Which strain along [100] under uniaxial stress gives the wanted uniaxial stress for HfTiNb2O8 (Pm)

To find the strain along [100] under uniaxial stress that gives HfTiNb2O8 (Pm) a uniaxial stress of −2.8 GPa (within 0.3 GPa), I ran VASP 6.6.1 with PBEsol at several settings. Keep in mind that the settings are limited to -2.4, -1.2, +1.2 and +2.4 %.

First I tried +1.2 %. The result was 1.6 GPa. The value so far is too high. We know that more stretching needs more tensile stress. So I tried −1.2 % next. It gives −1.4 GPa. A straight line through the two latest results hits the target near −2.3 %. The nearest setting is −2.4 %, and there the result was −2.8 GPa. This lies within the tolerance of the target. The search took three runs.